The aim here is to find the biaxial strain in its plane at which FeCoPI (single layer) has a film height of 3.07 Å, to within 0.01 Å. The runs were done with MACE-MPA-0 in MACE. Calculations are available only at the following settings: 0, +1, +2 and +3 %.

The first run, at 0 %, gives 3.12 Å. The first run sat at one end of the available settings and its value came out too high. That leaves only the settings on one side, so the next run uses +1 %, which gives 3.07 Å. This is within the tolerance of the target, so the search stops here after two runs.